The density of LaLu2YO6 (Pm) is to be brought to 7.95 g/cm³, within 0.01 g/cm³, by adjusting the strain along [100] under uniaxial stress. Each run is an r2SCAN calculation in VASP 6.6.1. Results can be obtained at -2, -1, 0, +1 and +2 % and at no other setting.

The search begins at 0 %, which gives 8.04 g/cm³.

The value so far is too high. Since stretching a crystal usually lowers its density, the next setting is +2 %, which gives 7.96 g/cm³. That result lies within the tolerance, and the search is complete.